The goal is a crystal with a minimum direct gap of 5.27 eV, within 0.06 eV. The candidates are 9 films that contain arsenic. We compute them one after another with PBEsol in GPAW.

The table gives the mean nearest-neighbour distance of the candidates, taken from earlier calculations.

```
candidate	crystal structure	film	mean nearest-neighbour distance (Å)
NaAsF6(001)	Fm-3m	8.1 Å	1.8225
Al4SbAs2P(010)	Cm	8.1 Å	2.4246
AlIn2As3(100)	I-4m2	4.2 Å	2.5053
AlIn2Sb2As(11-20)	P3m1	6.6 Å	2.6339
GaInAs2(010)	Cm	6.2 Å	2.5059
Al2AsP(010)	Pmc2_1	6.8 Å	2.3804
AlIn4As2P3(010)	Cm	4.2 Å	2.4444
Cd2AsBr(11-20)	P3m1	4.4 Å	2.5514
Cd2AsCl(11-20)	R3m	8.8 Å	2.5445
```

Among films that contain arsenic, those with a larger mean nearest-neighbour distance mostly have a smaller minimum direct gap, according to earlier results. The search uses this trend.

Our first candidate, Cd2AsBr(11-20), yields 2.19 eV. Since the value is below the target, we try Al2AsP(010), with a smaller mean nearest-neighbour distance of 2.3804 Å. This gives 1.54 eV. Contrary to the trend, Al2AsP(010) takes us further from the target. This shows that the mean nearest-neighbour distance does not decide everything. We continue. Since the value is below the target, we try NaAsF6(001), with a smaller mean nearest-neighbour distance of 1.8225 Å. This gives 5.28 eV. It matches 5.27 eV within the tolerance. The search ends after three runs.